I want to find the strain along [0001] under uniaxial stress at which TiZnO3 (R-3) has a volume per atom of 10.345 Å³, within 0.006 Å³. For this, I run PBEsol calculations in the unnamed plane-wave code. The protocol allows runs at 0, +0.75, +1.5 and +2.25 % and at no other settings.

The first run, at 0 %, gives 10.219 Å³.

The last run left the value too low. Given that stretching a crystal usually gives it more volume, the next setting should be +1.5 %. With it I get 10.304 Å³.

I estimate the target at about +2.22 % with a straight line through the previous two runs. Running at +2.25 %, the nearest setting, I obtain 10.346 Å³.

That meets the target of 10.345 Å³ within the tolerance, and the search ends after three runs.